## Setting the formation energy of Zr2HfTiO8 (C222) by means of share of O replaced by S

Runs with MACE-MPA-0+D3(BJ) in MACE 0.3.16 are used to find the share of O replaced by S at which Zr2HfTiO8 (C222) reaches a formation energy of -1.51 eV/atom. A deviation of up to 0.10 eV/atom is accepted. Calculations are available only at 0, 12.5, 50, 75 and 100 %.

Run 1 is at 12.5 % and gives -3.13 eV/atom. This is below the target. A second point is needed to see the trend. At 0 % the value is -3.49 eV/atom. A linear estimate gives about 69 %. The run is made at 75 %, as close as the settings allow. The result is -1.75 eV/atom. The change was in the right direction but too small. So the search moves on to 100 %. The value there is -1.45 eV/atom. This is within the tolerance. The search ends here.